### Biaxial strain in the (100) plane needed for a given volume per atom in In2NiAu (P2/m)

Runs with PET-OMat-S in UPET are used to find the biaxial strain in the (100) plane at which In2NiAu (P2/m) reaches a volume per atom of 20.274 Å³. A deviation of up to 0.020 Å³ is accepted. Calculations can be done for -1.5, -0.75, 0, +0.75 and +1.5 % and for no other setting.

The search begins with a run at 0 %, which gives 20.318 Å³.

The value so far is too high. We know that stretching a crystal usually gives it more volume. This points to -1.5 % as the next setting. It gives 20.087 Å³.

The target is bracketed by the runs at -1.5 % and 0 %. We run at -0.75 % in between and get 20.200 Å³.

No setting meets the target. The results for the neighbours -0.75 % and 0 % bracket 20.274 Å³, but both miss the tolerance. The nearest is 0 %, at 20.318 Å³. Linear interpolation puts the target near -0.28 %.